The question is at which biaxial strain in its plane the mean nearest-neighbour distance of ScAlCl6 (single layer) reaches 2.3355 Å, within 0.0010 Å. Calculations with LDA in CP2K answer it. Runs are available only at the following settings: 0, +0.75, +1.5 and +3 %.

The search starts at 0 %. The value there is 2.3253 Å. The value so far is too low. It is known that stretching a crystal usually moves its atoms apart. The next setting is chosen on the side this points to. That setting is +0.75 %. It gives 2.3283 Å. The last two runs define a straight line. It meets the target at about +2.55 %. At +3 %, the nearest setting, the value is 2.3386 Å. The runs at +0.75 % and +3 % lie on either side of the target. A run at +1.5 %, in between, gives 2.3316 Å. The settings +1.5 % and +3 % are neighbours among those available. The target of 2.3355 Å lies between their results. Neither result is within the tolerance. The closer of the two is +3 %, with 2.3386 Å. A straight line between the two results reaches the target at about +2.34 %.

The following table records each run described above, from first to last.

```
strain (%)  mean nearest-neighbour distance (Å)
0                                        2.3253
0.75                                     2.3283
3                                        2.3386
1.5                                      2.3316
```